Here is a search problem. For MgS (rock salt), at which biaxial strain in the plane normal to [111] does the energy above the undeformed crystal come to 3.1 meV/atom within 0.6 meV/atom? The runs use r2SCAN in the unnamed plane-wave code. Only the settings -2.5, -2.08, -1.67, -1.25, -0.83 and -0.42 % are open to us, so we work with these.

Run one is at -0.83 % and yields 1.4 meV/atom.

The current value is too low, and the energy rises as the crystal is deformed further. Both together point to -1.67 % as the next setting. Running it gives 5.7 meV/atom.

Now the target is bracketed by -1.67 % and -0.83 %. We pick -1.25 %, between the two, and get 3.2 meV/atom.

That is close enough to the target of 3.1 meV/atom, and we can stop.